### Selection of a crystal with a chosen effective electron mass from crystals that contain cadmium

Candidates from a set of 9 crystals that contain cadmium are calculated in turn, with PW91 in FLEUR MaX-R8.1, until one has an effective electron mass within 0.010 mₑ of 0.077 mₑ. The geometries come from an earlier relaxation with PBE.

Earlier calculations provide the following band gap for the candidates.

```
candidate           band gap (eV)
Cs2CdHgCl6 (Fm-3m)          0.449
Cd3HgSeS3 (Pm)              0.420
CaCdSeS (Pmm2)              1.678
CdPbF4 (P4/mmm)             2.946
CdPbSeS (P3m1)              0.924
Cd2TeS (P-4m2)              0.415
CdF2 (rutile)               2.915
Cd4TeSeS2 (Pm)              0.314
BeCd2SeS2 (P3m1)            1.456
```

In earlier results for crystals that contain cadmium, the band gap and the effective electron mass mostly rise together: a larger band gap comes with a larger effective electron mass. The search uses this.

Starting with CaCdSeS, the result is 0.231 mₑ.

The result exceeds the target. The next candidate should have a smaller band gap, and Cd3HgSeS3, at 0.420 eV, is chosen. It yields 0.060 mₑ.

Joining the last two results by a straight line gives a band gap of about 0.545 eV for the target. Cs2CdHgCl6, whose band gap is 0.449 eV, is the nearest remaining choice and gives 0.181 mₑ.

The search ends without a match. From the results so far and the rule guiding the search, the wanted crystal should have a band gap between 0.420 eV and 0.449 eV. None of the untried candidates falls in that interval. The closest result was that of Cd3HgSeS3, at 0.060 mₑ.